Screening crystals that contain lutetium for a prescribed minimum direct gap

The aim is to find, among 11 crystals that contain lutetium, a crystal whose minimum direct gap equals 4.13 eV to within 0.10 eV. Candidates are evaluated successively by r2SCAN calculations with VASP.

Previously calculated values of the volume per atom are available for all candidates and are reported in the table that follows.

| candidate | volume per atom (Å³) |
|---|---|
| LuSbO3 (R-3) | 15.2 |
| LuTlSe2 (R-3m) | 28.1 |
| LuBi2BrO4 (P4/mmm) | 17.2 |
| LuYSi2O7 (C2/c) | 12.8 |
| LuNb2AlO8 (Cm) | 13.4 |
| LaLuTa2O8 (P2) | 12.9 |
| Lu2ScAlO6 (I4/m) | 11.0 |
| CsLuCdTe3 (Cmcm) | 37.6 |
| LuVSe4 (I4_1/amd) | 26.8 |
| Lu2MgO4 (I4/mmm) | 11.5 |
| La2LuTaO7 (Cmmm) | 14.5 |

Among crystals that contain lutetium, previous calculations indicate that a larger volume per atom generally accompanies a smaller minimum direct gap, and the selection is made accordingly.

We begin with CsLuCdTe3, for which the minimum direct gap comes out as 1.93 eV. The result being too low, the search proceeds to LuVSe4, whose volume per atom of 26.8 Å³ is smaller. It returns 0.62 eV. The result for LuVSe4 moved away from the target, contrary to the rule of thumb, indicating that the volume per atom is not the only factor. The search continues. With the result too low, Lu2ScAlO6 is selected for its smaller volume per atom (11.0 Å³). Its calculated value is 4.16 eV. This identifies the crystal sought, and no further candidates need to be examined.